The strain along [0001] under uniaxial stress at which the volume per atom of GeTe (R3m) reaches 28.282 Å³, within 0.030 Å³, was sought by calculations at the PET-MAD-S 1.6 level with UPET. For this search, computations are limited to the settings 0, +1.2, +2.4 and +3.6 %.

Initially, 0 % was used, and 27.817 Å³ was obtained.

So far the result is too low. It is known that stretching a crystal usually gives it more volume. Accordingly, +2.4 % is chosen as the next setting, and 28.272 Å³ is obtained. The tolerance is met, and the search is concluded with two runs in total.